**Finding the biaxial strain in the (0001) plane that gives SiC5 (P3m1) the wanted density**

Using UPET 0.3.1 with PET-OMat-S, I searched for the biaxial strain in the (0001) plane at which the density of SiC5 (P3m1) comes to 3.26 g/cm³, within 0.01 g/cm³. For this check, the available settings are -1.5, -0.75, 0, +0.75 and +1.5 %, so the answer has to come from one of those.

First run at 0 %: 3.35 g/cm³. Stretching a crystal usually lowers its density. Given that the value is too high, +0.75 % is the sensible next setting, and it gives 3.30 g/cm³. A linear estimate gives about +1.35 %. The closest available setting is +1.5 %, with 3.26 g/cm³. With 3.26 g/cm³ at +1.5 %, the target is met. The search took three runs in all.